At which share of Li replaced by Na does the density of Li2S (antifluorite) come to 1.727 g/cm³, within 0.010 g/cm³? Calculations with LDA in SIESTA answer this. The data set covers 0, 25, 50, 87.5 and 100 % and no intermediate settings.

Starting at 25 % gives a value of 1.756 g/cm³.
This is too high, and one run does not show which way to go, so a second run follows at 87.5 %. It gives 1.936 g/cm³.
The last step went the wrong way, so the next run is on the other side, at 0 %. It gives 1.721 g/cm³.
Since this lies within the tolerance of the target, no further runs are needed.
Between the runs, an interpolation places exactly 1.727 g/cm³ at about 4.3 %.

In the order in which they were made, the runs described above are as follows.

| share replaced (%) | density (g/cm³) |
|---|---|
| 25 | 1.756 |
| 87.5 | 1.936 |
| 0 | 1.721 |